The question is which of 8 crystals of space group R3m that contain silver has a Fermi velocity of 5.368 ×10⁵ m/s, to within 0.300 ×10⁵ m/s. To answer it, we calculate the Fermi velocity candidate by candidate, using r2SCAN in VASP 6.6.1. Keep in mind that the structures were first relaxed with PBE, and only then were the values calculated with another method. We already have the mean atomic mass for all candidates, as listed here:

| candidate | mean atomic mass (u) |
|---|---|
| AgRuSO | 64.2 |
| NiAg2Ru | 93.9 |
| In2Ag | 112.5 |
| NiAgAsBr | 80.3 |
| AlNiAg | 64.5 |
| TiAl2Ag | 52.4 |
| AlCuAg | 66.1 |
| AlCoAg | 64.6 |

Here is a helpful pattern from earlier results: among crystals of space group R3m that contain silver, the mean atomic mass and the Fermi velocity mostly rise together. So we let the mean atomic mass guide our choice. For AlCoAg, the first one we try, the Fermi velocity is 6.583 ×10⁵ m/s. That is too high, so next we try a crystal with a lower mean atomic mass: AgRuSO, whose mean atomic mass is 64.2 u. It gives 2.557 ×10⁵ m/s. Since the result is too low, the next candidate should have a higher mean atomic mass. We take AlNiAg (64.5 u) and get 5.394 ×10⁵ m/s. That is the crystal we wanted. The search ends here.